Here we look for a crystal among 11 crystals of four elements with a band gap of 2.9 eV, within 0.2 eV, calculating the band gap with PBE0 in VASP candidate by candidate. Each crystal structure had first been relaxed with PBE, and these calculations build on that. The mean atomic mass of each candidate is already known and listed below.

\begin{tabular}{lrr}
\hline
candidate & structure & mean atomic mass (u) \\
\hline
TaVIn2O8 & Amm2 & 49.13 \\
ZrHfTi2O8 & P2 & 41.12 \\
Ba2ZrTiO6 & Pmm2 & 50.97 \\
CdHgTeSe & R3m & 129.89 \\
KScHf2O6 & Amm2 & 53.70 \\
Ba3ZnP2S & P4/mmm & 81.63 \\
MgCd2Se2S & I-4m2 & 73.19 \\
MgHgTeSe & Pmm2 & 107.87 \\
InTl2SbS4 & P-42m & 96.70 \\
Sr2TiPbO6 & P4mm & 52.63 \\
BaTi2PbO6 & Pmm2 & 53.63 \\
\hline
\end{tabular}

As a guide, earlier results show that crystals of four elements with a higher mean atomic mass mostly have a smaller band gap. First up is InTl2SbS4, with a result of 2.4 eV. Since the result is below the target, a crystal with a lower mean atomic mass comes next. Ba3ZnP2S, at 81.63 u, gives 1.6 eV. With Ba3ZnP2S, the result went the wrong way. The mean atomic mass alone does not decide the outcome, and the search carries on. To bring the value up, a crystal with a lower mean atomic mass is needed. KScHf2O6, with a mean atomic mass of 53.70 u, gives 5.9 eV. The last two results, joined by a straight line, suggest a mean atomic mass of about 73.19 u. Next is therefore MgCd2Se2S, at 73.19 u, the nearest remaining candidate, giving 2.9 eV. The answer is MgCd2Se2S, at 2.9 eV. It took four runs to get there.